# Searching point defects in crystals that contain palladium for a target substitution energy

The target is a substitution energy of 1.3 eV, with a tolerance of 0.1 eV. There are 12 point defects in crystals that contain palladium to choose from. Each substitution energy comes from a PET-OMAD-S calculation in UPET. The following values of the change in volume per atom were calculated earlier. There is one per candidate.

| candidate | crystal structure | defect | change in volume (%) |
|---|---|---|---|
| NiPdSi2 | P2_1/m | In-doped, cell of 32 atoms | 2.628 |
| LiPdPt6 | P4/mmm | Cd-doped, cell of 32 atoms | 1.686 |
| Pd2Si | P-62m | Ge-doped, cell of 27 atoms | 0.787 |
| ZrPdSn | half-Heusler | P-doped, cell of 24 atoms | -1.777 |
| NaPd3O4 | Pm-3n | Pb-doped, cell of 32 atoms | 3.080 |
| PdSb | NiAs type | Cd-doped, cell of 32 atoms | -0.433 |
| AuPd2Sn2 | P3m1 | In-doped, cell of 30 atoms | -0.157 |
| SrZnPdSi2 | I-4m2 | Cu-doped, cell of 25 atoms | -0.675 |
| Ni3Pd2Pt3Si4 | Pm | Ge-doped, cell of 24 atoms | 1.049 |
| PdPtGe | Pm | Bi-doped, cell of 27 atoms | 2.891 |
| HgPd | P4/mmm | Ga-doped, cell of 32 atoms | -0.811 |
| GaNiPdAs | Pmn2_1 | Pt-doped, cell of 32 atoms | 0.186 |

Among point defects in crystals that contain palladium, a larger change in volume per atom usually goes with a higher substitution energy. The search uses this to pick the next candidate.

For Cd-doped PdSb, the first candidate, the substitution energy is 0.2 eV. The value is too low. The next crystal, Cd-doped LiPdPt6, has a larger change in volume per atom of 1.686 %. The result is 1.0 eV. The last two results, joined by a straight line, suggest a change in volume per atom of about 2.481 %. In-doped NiPdSi2 is nearest among those left, at 2.628 %. It gives 3.0 eV. The search stops with no crystal found. To fit, a crystal would need a change in volume per atom of at least 1.686 % and at most 2.628 %. This follows from the results of three runs and from the rule used to pick candidates. No remaining candidate has such a change in volume per atom. The nearest value came from Cd-doped LiPdPt6, which has 1.0 eV.